Which of 12 crystals that contain molybdenum has a formation energy of -0.81 eV/atom, within 0.09 eV/atom? The formation energy is calculated with PBE in Quantum ESPRESSO for one candidate at a time.

Previous calculations provide the mean nearest-neighbour distance for all candidates.

\begin{tabular}{lrr}
\hline
candidate & structure & mean nearest-neighbour distance (Å) \\
\hline
WMoO6 & P4mm & 1.819 \\
FeCoMo4B4 & P4/m & 2.121 \\
HfMoN2 & P-3m1 & 2.229 \\
HfMo2N3 & C2/m & 2.189 \\
Al7Rh3WMo & P312 & 2.644 \\
Zr4Mo2CN & P-3m1 & 2.454 \\
Cu5Mo & P6\_322 & 2.588 \\
Sr3Mo2O7 & I4/mmm & 2.144 \\
TiCu2Mo & Pmn2\_1 & 2.593 \\
WMoSiC & Pmm2 & 2.290 \\
IrMoO5 & Amm2 & 1.896 \\
SrMoGeO6 & P312 & 1.993 \\
\hline
\end{tabular}

Earlier results for crystals that contain molybdenum show that those with a larger mean nearest-neighbour distance mostly have a higher formation energy. This relation guides the choice among the candidates.

The calculation for the first candidate, Al7Rh3WMo, yields -0.37 eV/atom. The result is too high. The next candidate therefore has a smaller mean nearest-neighbour distance: Zr4Mo2CN, at 2.454 Å, which gives -0.44 eV/atom. Since the value is too high, WMoSiC is chosen next for its smaller mean nearest-neighbour distance of 2.290 Å. It yields 0.02 eV/atom. Contrary to the rule of thumb, the result for WMoSiC moved away from the target. The mean nearest-neighbour distance does not settle the matter, so further candidates follow. Since the value is too high, SrMoGeO6 is chosen next for its smaller mean nearest-neighbour distance of 1.993 Å. It yields -2.13 eV/atom. A linear estimate from the last two results places the target near a mean nearest-neighbour distance of 2.175 Å. The closest remaining candidate is HfMo2N3, at 2.189 Å, which yields -0.73 eV/atom. This crystal is therefore the one sought, and the search ends.